Question: at which share of Ge replaced by Si does the volume per atom of Ni2PdPtGe4 (Pm) reach 13.997 Å³, within 0.070 Å³? Calculations with PBEsol in SIESTA 5.4.2 answer it. The set of possible settings is fixed. It consists of 0, 25, 50, 75 and 100 %.

Start at 100 %. Result: 13.364 Å³. The first run used a setting at one end of the range. Its result was too low. Only settings on one side remain. The next run uses 75 % and gives 13.699 Å³. The last two runs define a straight line. It hits the target near 53 %. The run at 50 %, the nearest setting, gives 14.040 Å³. That meets the tolerance, and the search stops after three runs.